Among 9 crystals that contain arsenic, which has a band gap of 1.30 eV, within 0.04 eV? To find out, we calculated the band gap of one candidate at a time with AM05 in ABINIT. The geometries entering these calculations come from a prior relaxation with r2SCAN. For all candidates, the mean atomic mass is already known. The values are given in the following table.

| candidate | structure | mean atomic mass (u) |
|---|---|---|
| NaLi2As | Heusler | 28 |
| Al2Ga3InAs6 | P3m1 | 69 |
| Al3AsP2 | I-4m2 | 36 |
| Ga3AsP2 | I-4m2 | 58 |
| In3AsP2 | I-4m2 | 80 |
| Al2In3As3P2 | R3m | 69 |
| B2AsP | P-4m2 | 32 |
| TlAsS2 | R-3m | 86 |
| Ga5InSb4As2 | P3m1 | 92 |

Earlier results for crystals that contain arsenic show that those with a higher mean atomic mass mostly have a smaller band gap. We use this to guide the choice of candidates.

1. Starting with Al2In3As3P2, we obtain a band gap of 0.58 eV.
2. This is too low, so the next candidate should have a lower mean atomic mass. We chose Al3AsP2, with a mean atomic mass of 36 u, which gives 1.42 eV.
3. This is too high, so the next candidate should have a higher mean atomic mass. We chose Ga3AsP2, with a mean atomic mass of 58 u, which gives 1.31 eV.

This crystal therefore meets the requirement, and no further candidates need to be calculated.